This memo tracks a search on Co2Ir (CdI2 type). The strain along [0001] under uniaxial stress is varied until the density is 14.492 g/cm³ within 0.020 g/cm³. All runs use PBEsol in VASP. We can run at -2.4, -1.2, 0, +1.2 and +2.4 % and at no other setting.

We begin at 0 % and get 14.384 g/cm³.

The value so far is too low. Since stretching a crystal usually lowers its density, the next setting is -1.2 %. It gives 14.493 g/cm³.

The target was 14.492 g/cm³. This result is within the tolerance, so the search stops.